The question addressed is at which thickness of a film with (100) faces the minimum direct gap of ZnCd2Se2S (I-4m2) comes to 2.428 eV, within 0.030 eV. It is answered with HSE06@PBE calculations in GPAW. The crystal structures had been relaxed beforehand with r2SCAN. Runs are possible only at the following settings: 4.2, 6.3, 8.4 and 10.5 Å.

At 10.5 Å, a value of 2.246 eV is obtained in the first run. The first run was made at one end of the available settings, and its value was too low. Only settings on one side remain, so 6.3 Å was run next. It gave 2.446 eV. The result is close enough to 2.428 eV, so the search is ended. In total, two runs were made.